**Selecting from crystals that contain sulfur by entropy at 298 K**

Target: an entropy at 298 K of 31.52 J/(K·mol of atoms), tolerance 0.50 J/(K·mol of atoms), among 12 crystals that contain sulfur. The calculations use PET-OMAD-S in UPET and treat one candidate at a time.

Already known for each candidate is the mean atomic mass, listed here:

| candidate | structure | mean atomic mass (u) |
|---|---|---|
| ZnGa2S4 | I-4 | 47.58 |
| CsLaS2 | R-3m | 83.98 |
| MgPb2S3 | P-3m1 | 89.15 |
| Y4SeS3 | Pm-3m | 66.35 |
| Ga2HgS4 | I-4 | 66.90 |
| KCu4S3 | P4/mmm | 48.68 |
| La4PS3 | Pm-3m | 85.35 |
| MgCdS2 | R3m | 50.21 |
| CuBS2 | I-42d | 34.62 |
| MgS | zinc blende | 28.18 |
| MgZn2S3 | P3m1 | 41.87 |
| ZnAg2SnS4 | I-42m | 66.01 |

In crystals that contain sulfur, a higher mean atomic mass usually comes with a higher entropy at 298 K, according to earlier results. The search relies on this.

1. For MgZn2S3, the first candidate, the calculation gives 28.65 J/(K·mol of atoms).
2. That is too low, so the next candidate has a higher mean atomic mass: MgCdS2, at 50.21 u. It gives 31.14 J/(K·mol of atoms).

That is within the tolerance, so this crystal is the one sought. The search stops here.